# Crystals of space group Cm that contain antimony screened by Young's modulus

This search looked among 13 crystals of space group Cm that contain antimony for one with a Young's modulus of 35.5 GPa, within 2.0 GPa. Candidates were calculated one after another using SevenNet-l3i5 in SevenNet. Before the search, the mean nearest-neighbour distance of each candidate was already known from earlier calculations:

| candidate | mean nearest-neighbour distance (Å) |
|---|---|
| Al7SbAs2P4 | 2.4156 |
| Ga5InSb3P3 | 2.4860 |
| Al2B2SbAs3 | 2.2339 |
| GaIn5Sb4AsP | 2.6851 |
| Bi2SbAs3 | 2.7103 |
| Ga5SbAsPN2 | 2.1522 |
| Al3Ga2InSb6 | 2.7049 |
| Ga2In3Sb3As2 | 2.6502 |
| Ga4InSb5 | 2.6986 |
| AlGa2InSb2AsP | 2.5154 |
| Al6Sb3AsP2 | 2.4851 |
| Bi3Sb5 | 2.9663 |
| In5SbAs4 | 2.6992 |

In earlier results for crystals of space group Cm that contain antimony, those with a larger mean nearest-neighbour distance mostly had a lower Young's modulus, and this trend guided the search.

The first candidate was Al7SbAs2P4, with a Young's modulus of 87.4 GPa. Since the value was too high, Bi3Sb5 was calculated next, as its mean nearest-neighbour distance of 2.9663 Å was larger. The result was 34.7 GPa. This crystal met the target of 35.5 GPa and was therefore the one sought.